Search over biaxial strain in the (0001) plane for the target density of Mo2TeSeS2 (P3m1)

At what biaxial strain in the (0001) plane does the density of Mo2TeSeS2 (P3m1) reach 6.8 g/cm³, within 0.1 g/cm³? Calculations with PBE+D3(BJ) in VASP 6.6.1 were used to find out. Bear in mind that we can only look at -3, -1.5, 0, +1.5 and +3 %, since those are the settings for which runs can be done here.

Starting from 0 %, the first result is 6.6 g/cm³. The value so far is too low. Since stretching a crystal usually lowers its density, the next setting to try is −3 %, which gives 7.0 g/cm³. A straight-line estimate through the last two runs lands at about −1.5 %. Since −1.5 % is the nearest available setting, that was run next, giving 6.8 g/cm³. That is close enough to the target of 6.8 g/cm³, and the search ends.